Pd2Si (P-62m): pressure required for a target lattice parameter a

We seek the pressure at which the lattice parameter a of Pd2Si (P-62m) reaches 6.4520 Å within 0.0030 Å, using calculations with PET-OMat-S in UPET. Runs exist for 0, 2.5, 5 and 7.5 GPa and for no other setting.

The calculation at 0 GPa comes first and gives 6.5094 Å. The current value is too high, and pressure usually shortens the lattice parameters. Accordingly, 5 GPa is tried next and yields 6.4652 Å. From a straight line through the last two results, the target lies at about 6.5 GPa. We run at 7.5 GPa, the nearest setting available, and obtain 6.4520 Å. This meets the target within tolerance, which ends the search.

Below, each run is listed in the order in which it was carried out.

| pressure (GPa) | a (Å) |
|---|---|
| 0 | 6.5094 |
| 5 | 6.4652 |
| 7.5 | 6.4520 |